# Tuning the density of BiSbTe2Se (R3m) by biaxial strain in the (0001) plane

The question is at which biaxial strain in the (0001) plane the density of BiSbTe2Se (R3m) reaches 7.089 g/cm³, within 0.010 g/cm³. Calculations with PBE+D3(BJ) in VASP 6.6.1 answer it. Runs are available only at 0, +1.2, +2.4 and +3.6 %.

The search starts at 0 %. The result is 7.197 g/cm³. So far the result is too high. Because stretching a crystal usually lowers its density, the search moved to +1.2 %. That run gave 7.122 g/cm³.

The value moved toward the target but fell short. So the next run goes further, to +2.4 %. It gives 7.052 g/cm³. No available setting reaches 7.089 g/cm³ within the tolerance. The bracketing neighbours are +1.2 % and +2.4 %. The closest result is 7.122 g/cm³, from +1.2 %. A straight line through both results crosses the target at roughly +1.8 %.